For H4C8N (P-1), we search for the pressure that gives a density of 1.66 g/cm³, within 0.01 g/cm³, using PET-OMat-S+D3(BJ) as implemented in UPET. We compute this quantity only at 0, 1, 2 and 3 GPa.

The first run, at 2 GPa, gives 1.61 g/cm³. The value so far is too low. Since pressure raises the density, the next run uses 3 GPa, which gives 1.66 g/cm³. With this value inside the tolerance around the target of 1.66 g/cm³, the search concludes.